The task is to find the biaxial strain in the (001) plane at which AlGaIn2As3P (Cm) has a minimum direct gap of 1.91 eV, within 0.01 eV, using PBE0@PBE in GPAW. The crystal structures come from an earlier relaxation with PBEsol. Calculations are available only at -1.2, 0, +1.2 and +2.4 %.

Starting at +1.2 %, the value is 1.81 eV. The result lies below the target, and one run cannot tell which way to move. Trying +2.4 % gives 1.62 eV. Reversing direction, a run at 0 % gives 1.87 eV. Right direction, not far enough: the next run, at −1.2 %, gives 1.91 eV. This meets the target of 1.91 eV within the tolerance after four runs.